Screening films that contain scandium for a target band gap

Among 8 films that contain scandium, the search looks for a band gap of 1.69 eV, within 0.04 eV. Each candidate is calculated in turn with LDA in SIESTA.

Earlier calculations give the following mean nearest-neighbour distance for the candidates.

<table>
<tr><th>candidate</th><th>crystal structure</th><th>film</th><th>mean nearest-neighbour distance (Å)</th></tr>
<tr><td>YSc2(001)</td><td>–</td><td>8 Å, Sc at the surface</td><td>3.211</td></tr>
<tr><td>Sc2Ni2Sn(100)</td><td>P4/mbm</td><td>7.0 Å</td><td>2.507</td></tr>
<tr><td>ScN(11-20)</td><td>P6_3/mmc</td><td>5.5 Å</td><td>2.044</td></tr>
<tr><td>ScS(001)</td><td>rock salt</td><td>12.9 Å</td><td>2.503</td></tr>
<tr><td>Sc2Ga3N5(110)</td><td>–</td><td>8 Å, Sc at the surface</td><td>2.060</td></tr>
<tr><td>ScInN2(11-20)</td><td>P3m1</td><td>3.5 Å</td><td>2.011</td></tr>
<tr><td>Sc5InN6(100)</td><td>C2/m</td><td>6.8 Å</td><td>2.192</td></tr>
<tr><td>ScSb(110)</td><td>rock salt</td><td>10.2 Å</td><td>2.838</td></tr>
</table>

Earlier results for films that contain scandium show that those with a larger mean nearest-neighbour distance mostly have a smaller band gap. This guides the choice here.

Calculated first, Sc2Ga3N5(110) has a band gap of 0.65 eV.

Too low, so next is ScInN2(11-20), with its smaller mean nearest-neighbour distance (2.011 Å). It comes out at 1.67 eV.

This crystal is the one looked for, found after two runs.